The task is to find the biaxial strain in the (001) plane at which the strain normal to the plane of TiMoC (I-4m2) reaches -0.5 %, within 0.1 %. Each run is a PET-OMat-S calculation in UPET. Runs are available only at the following settings: -1, -0.5, +0.5 and +1 %.

The search starts at -1 %, where the result is 1.0 %.

The current value is too high. Since a crystal that is stretched in a plane usually gets thinner across it, the next run uses +0.5 %, which gives -0.5 %.

This is within the tolerance of the target, and the search ends after two runs.